Exercise: tuning the basal-plane lattice thermal conductivity at 300 K of CdS (wurtzite) through the shear strain between [0001] and [1-100]

Problem: at which shear strain between [0001] and [1-100] does the basal-plane lattice thermal conductivity at 300 K of CdS (wurtzite) reach 12.61 W/(m K), within 0.04 W/(m K)? We answer this with calculations using PBEsol in VASP 6.6.1. The calculations are limited to the settings 0, +0.75, +1.5 and +2.25 %.

The first run is at 0 %. It gives 13.85 W/(m K). The first setting lies at the end of the range. Its value is too high. So the search continues on the one side that is left, with +1.5 %. This gives 12.73 W/(m K).

That step was in the right direction, but too short. The next run is at +2.25 %. It yields 12.64 W/(m K). This lies within the tolerance, so we are done.